Calculations with revPBE, run in GPAW 26.7.0, were used to find the pressure that brings the band gap of B2PN (P3m1) to 0.46 eV, allowing a deviation of 0.01 eV. Calculations for this entry are available only at 0, 1.5, 3 and 4.5 GPa.

A first calculation at 0 GPa returns 0.57 eV.
Too high at the extreme setting, so the next run moves inward. At 1.5 GPa the result is 0.51 eV.
By a linear estimate from the last two runs, the target should lie near 2.8 GPa. Using the closest available setting, 3 GPa, gives 0.46 eV.
With this the result falls inside the tolerance, so no further runs are needed.